Locating a chosen minimum direct gap among sheets that contain selenium

Among 12 sheets that contain selenium, we look for one whose minimum direct gap comes to 1.35 eV, allowing 0.03 eV. The minimum direct gap is obtained with LDA in GPAW 26.7.0, candidate by candidate. Values of the mean nearest-neighbour distance, known from earlier calculations, are available for all candidates and are gathered below.

| candidate | form | mean nearest-neighbour distance (Å) |
|---|---|---|
| WTeSe | 4 layers | 2.57 |
| InSe | 2 layers | 2.61 |
| HfSeS | 4 layers | 2.55 |
| Al2SeS | 4 layers | 2.36 |
| WSe2 | 5 layers | 2.51 |
| Zr2HfSe6 | single layer | 2.64 |
| MoTeSe | 3 layers | 2.57 |
| Zr2PtSe6 | single layer | 2.55 |
| Pb2TeSe | single layer | 2.86 |
| In2SeS | parallel, S over Se | 2.55 |
| PbSb2Te2Se2 | single layer | 2.91 |
| InSbTeSe2 | single layer | 2.78 |

Previous results for sheets that contain selenium indicate that a larger mean nearest-neighbour distance mostly comes with a smaller minimum direct gap. Candidates are chosen with this in mind. We begin with InSbTeSe2, which gives 1.12 eV. Below the target as it is, this result calls for a crystal with a smaller mean nearest-neighbour distance. The choice falls on InSe, with 2.61 Å, which gives 1.16 eV. The result lies below the target. The next candidate therefore has a smaller mean nearest-neighbour distance, namely HfSeS at 2.55 Å, and gives 1.36 eV. Here the target of 1.35 eV is met, and the crystal in question has been found after three runs.